**Finding the strain along [010] under uniaxial stress that gives Ba2I2O (Cmmm) a chosen transverse strain**

Using Quantum ESPRESSO with PBE, runs at several values of the strain along [010] under uniaxial stress are made until the transverse strain of Ba2I2O (Cmmm) is within 0.1 % of −0.3 %. Runs are available only at the following settings: -2, -1, +1 and +2 %.

A first run at −1 % yields 0.3 %.

The value so far is too high. Since a crystal that is stretched in one direction usually shrinks across it, the next setting to try is +2 %, and it gives −0.6 %.

A linear estimate from the last two runs points to about +1.0 %. The run is made at +1 %, the nearest available setting, and yields −0.3 %.

This is close enough to −0.3 %, so no further runs are needed.

The table below lists all of these runs in the order in which they were made.

```
strain (%)	transverse strain (%)
-1	0.3
2	-0.6
1	-0.3
```